Goal: the strain along [11-20] under uniaxial stress at which WMoTe2SeS (P3m1) has a transverse strain of 0.280 %, within 0.030 %. Calculations with rev-vdW-DF2 in VASP. Choice of setting is restricted to -1.6, -0.8, +0.8 and +1.6 %.

Start at -0.8 %, giving 0.150 %. Because a crystal that is stretched in one direction usually shrinks across it and the current value is too low, -1.6 % is tried next. It gives 0.290 %. This lies within tolerance. No further runs are needed. Interpolated between the runs, the setting for exactly 0.280 % is about -1.543 %.